## What strain along [100] under uniaxial stress gives Ta2O5 (Pmmn) the transverse strain we are after

The question is simple: for which strain along [100] under uniaxial stress does the transverse strain of Ta2O5 (Pmmn) come to -0.14 %, within a margin of 0.03 %? Calculations with PBEsol in VASP 6.6.1 supply the answer. The calculations can only be run at a fixed set of settings, however: -1, -0.5, +0.5 and +1 %.

The first run, at +1 %, gives -0.28 %.
So far the value is too low. Since a crystal that is stretched in one direction usually shrinks across it, the next setting to try is -0.5 %, which gives 0.15 %.
A linear estimate from the last two runs points to roughly +0.51 %, so the next run is at +0.5 %, the nearest available, giving -0.14 %.
Close enough to the target of -0.14 %, that result ends the search.